We want the strain along [010] under uniaxial stress at which the transverse strain of Sb2SeSI2 (Pmn2_1) reaches −0.3 %, within 0.1 %. MACE-MPA-0+D3(BJ) calculations in MACE 0.3.16 answer this. The runs exist for -2.4, -1.2, +1.2 and +2.4 %, and for no other settings.

Run one uses −2.4 % and yields 0.6 %. Physics points the way here: a crystal that is stretched in one direction usually shrinks across it. With the value too high, we pick +1.2 %. The result is −0.2 %. This lies within the tolerance of the target, so the search ends.